At what biaxial strain in the (010) plane does the band gap of GaAl3N4 (Pm) come to 4.977 eV, to within 0.020 eV? I looked for it with HSE06@PBE, run in GPAW. The geometries come from an earlier relaxation with PBEsol. That is not the method behind the values here. The runs are limited to -2, -1, 0, +1 and +2 %.

Starting at 0 %, I got 4.902 eV. The result falls short of the target. One run can't tell me which way to move, so I tried +2 % as well. It came out at 4.484 eV. The last step moved the result away from the target. -1 %, on the opposite side, gives 4.984 eV. That is within the tolerance, so the search stops here.